Among 14 crystals of two elements, the target is a density of 14.91 g/cm³ to within 0.50 g/cm³. Calculations use HSE06 in the unnamed plane-wave code and treat one candidate at a time.

The mean atomic mass of each candidate, known beforehand, is listed here.

| candidate | structure | mean atomic mass (u) |
|---|---|---|
| Nb2Pd | P4/nmm | 97.41 |
| Ti3Ag | P6_3/mmc | 62.87 |
| Ta3C2 | P-3m1 | 113.37 |
| Pt2B | Pnnm | 133.66 |
| VMo3 | Fm-3m | 84.70 |
| CoGe2 | fluorite | 68.06 |
| Li2O | antifluorite | 9.96 |
| Ta5Nb | R-3m | 166.28 |
| Ta3Ir | Pm-3n | 183.77 |
| CoPt3 | Cu3Au type | 161.04 |
| TiIr7 | Fm-3m | 174.18 |
| Ni3Si | Cu3Au type | 51.04 |
| HfS | NiAs type | 105.28 |
| V3Co | Pm-3n | 52.94 |

Among crystals of two elements, a higher mean atomic mass has mostly gone with a higher density in earlier results, and the search uses this as a guide.

For Ti3Ag, the first candidate, the density comes out at 6.13 g/cm³. The result falls short of the target. Moving to a higher mean atomic mass, we take CoPt3 (161.04 u), which gives 18.29 g/cm³. A straight line through the last two results puts the target at a mean atomic mass of about 133.75 u. Of the remaining crystals, Pt2B comes nearest (133.66 u) and gives 17.14 g/cm³. From a straight line through the last two points, the target lies at a mean atomic mass of about 80.57 u, so VMo3, the nearest remaining candidate at 84.70 u, is next and gives 9.53 g/cm³. A linear estimate from the last two results points to a mean atomic mass near 119.31 u. The closest remaining candidate is Ta3C2, at 113.37 u, with 14.79 g/cm³. With this result the crystal in question is found, after five runs.